At what biaxial strain in the (001) plane does Ta (bcc) reach a volume per atom of 18.25 Å³, to within 0.02 Å³? To find out, we run EAM calculations in LAMMPS 22 Jul 2025 at several settings. You can choose from -1.5, -0.75, 0, +0.75 and +1.5 %. Other settings cannot be run.

The first run, at 0 %, gives 18.03 Å³. So far the value is too low, and stretching a crystal usually gives it more volume. That points to +1.5 % as the next setting, and it gives 18.25 Å³. Since the value is within the tolerance, the workflow stops at this point.